Which of 10 crystals of four elements has an electronic permittivity of 3.456, within 0.100? I calculate the electronic permittivity with PBEsol in VASP, one candidate at a time. From earlier calculations I already have the minimum direct gap for every candidate:

```
candidate          minimum direct gap (eV)
K3NaS2O8 (P-3m1)                     5.569
Hf2SiSnO8 (I-4m2)                    3.469
HfTiSn2O8 (C2/m)                     1.987
Na2MgC2O6 (R-3)                      4.519
Sr2CuBrO2 (R-3m)                     2.538
Zr2HfTiO8 (I-4)                      3.483
Y2AsPO8 (I-4m2)                      4.217
ScAlBi2O6 (P-6m2)                    1.526
Sc2AlInN4 (C2/m)                     1.777
Na4WMoO8 (F-43m)                     4.582
```

The choice follows what earlier results show for crystals of four elements, namely that the electronic permittivity tends to fall as the minimum direct gap rises. I start with K3NaS2O8, which gives 2.371. Below the target. A crystal with a smaller minimum direct gap comes next, Na4WMoO8 with 4.582 eV, giving 2.895. Drawing a straight line through the last two points, I expect the target near a minimum direct gap of 3.525 eV. I take Zr2HfTiO8, at 3.483 eV the nearest one left, and get 5.691. Linear estimate from the last two runs: a minimum direct gap of about 4.361 eV. Of those left, Y2AsPO8 (4.217 eV) is nearest and gives 3.485. This is the crystal I was looking for, so the search ends here.